Goal: find the strain along [010] under uniaxial stress at which Si3GeO8 (Cmmm) has a minimum direct gap of 3.55 eV, within 0.01 eV. We use PBE calculations in VASP 6.6.1. The data set covers -2.25, -1.5, -0.75 and 0 % and no other settings.

At -0.75 %, the first run gives 3.62 eV. Too high. A single run gives no direction, so we try 0 %. The result is 3.55 eV. This matches the target of 3.55 eV within the tolerance. The search stops after two runs.